The task: find the shear strain ε_xy at which PbSe (rock salt) has a band gap of 0.33 eV, to within 0.01 eV. We compute with PBE in the unnamed plane-wave code. Only 0, +0.29, +0.57, +0.86, +1.14, +1.43, +1.71 and +2 % are available as settings for the runs.

The search begins at 0 %, which gives 0.43 eV. We start at the end of the available settings, and the value comes out too high. The remaining settings all lie on one side, so we take +0.57 % next and find 0.38 eV. A linear estimate puts the target at about +1.14 %. The closest available setting is +1.14 %, which yields 0.33 eV. That is close enough to the target 0.33 eV, and the search ends. It takes three runs in total.